### Strain along [001] under uniaxial stress required for a target volume per atom in TaAl (P4/mmm)

This record addresses the following question: at which strain along [001] under uniaxial stress does the volume per atom of TaAl (P4/mmm) reach 16.74 Å³, within 0.01 Å³? The answer is determined by calculations with rSCAN in GPAW. The search is restricted to the computed settings, namely -1, 0, +1 and +2 %.

Starting at 0 %, the value obtained is 16.59 Å³.

As stretching a crystal usually gives it more volume, and the value obtained so far was too low, the search continued with +1 %. The result was 16.67 Å³.

On a straight line through the last two results, the target lies at approximately +1.9 %. At +2 %, the closest available setting, the value is 16.75 Å³.

With this result the target of 16.74 Å³ is met within the tolerance, and the search ends.

All of the runs described in this section appear in the table below, ordered as they were performed.

| strain (%) | volume per atom (Å³) |
|---|---|
| 0 | 16.59 |
| 1 | 16.67 |
| 2 | 16.75 |